Using PBEsol in the unnamed plane-wave code, the volume per atom of TiCu (P4/nmm) is calculated at several values of the biaxial strain in the (110) plane until it comes to 13.523 Å³, within 0.050 Å³. Only the following settings can be run: -3, -1.5, 0, +1.5 and +3 %.

Run 1 is at +3 %. It gives 14.342 Å³.

Current value: too high. Because stretching a crystal usually gives it more volume, the search moves toward +1.5 %. Result: 14.076 Å³.

Drawing a straight line through the last two points puts the target near -1.6 %. We run at -1.5 %, the closest setting, and get 13.553 Å³.

This meets the target: at -1.5 % the value is 13.553 Å³. The search took three runs.